### Si5Ge2Sn3 (R3m): tuning the volume per atom through the biaxial strain in the (0001) plane

The question is this. At which biaxial strain in the (0001) plane does the volume per atom of Si5Ge2Sn3 (R3m) reach 25.439 Å³, within 0.050 Å³? Calculations with GFN1-xTB in tblite will answer it. Only the settings -4.5, -3, -1.5 and 0 % can be computed. Values between them are not available.

At -1.5 %, the starting point, the value is 24.996 Å³. So far the result is too low. It is known that stretching a crystal usually gives it more volume. The search therefore moves to 0 %. The value there is 25.410 Å³. This is within the tolerance. No further run is needed.